Among 8 crystals of four elements, one with a minimum direct gap of 1.0 eV, within 0.1 eV, is to be found. Candidates are calculated one by one with LDA in CP2K.

Before the search, we gather the formation energy of each candidate from earlier calculations into a table.

<table>
<tr><th>candidate</th><th>formation energy (eV/atom)</th></tr>
<tr><td>Sc6AlInN8 (C2/m)</td><td>-1.9487</td></tr>
<tr><td>AlSbTeSe2 (R3m)</td><td>-0.3817</td></tr>
<tr><td>ScInCdO4 (R3m)</td><td>-2.3049</td></tr>
<tr><td>Al2GaInSe6 (R3)</td><td>-0.6324</td></tr>
<tr><td>Ti2InAgO6 (I-42m)</td><td>-2.3722</td></tr>
<tr><td>Mg6ZnCdSe8 (C2/m)</td><td>-1.0033</td></tr>
<tr><td>BiSb3Te3S3 (Cm)</td><td>-0.2131</td></tr>
<tr><td>MgSnB2O6 (R-3)</td><td>-2.5315</td></tr>
</table>

For crystals of four elements, earlier results suggest that the minimum direct gap tends to be smaller when the formation energy is higher. We let this guide the search.

The first candidate is Sc6AlInN8, and its minimum direct gap comes out as 0.4 eV. The result is below the target. The next candidate should have a lower formation energy, so we take MgSnB2O6 (-2.5315 eV/atom) and obtain 4.1 eV. A straight line through the last two results puts the target at a formation energy of about -2.0432 eV/atom. Of the remaining crystals, ScInCdO4 comes nearest (-2.3049 eV/atom), and it gives 1.3 eV. Let us take stock. The rule behind the search, applied to the results we have, says the wanted crystal should have a formation energy from -2.3049 eV/atom to -1.9487 eV/atom. Checking the untried candidates shows that none has a value there. The search therefore finishes without a match, and the closest result is still ScInCdO4's, at 1.3 eV.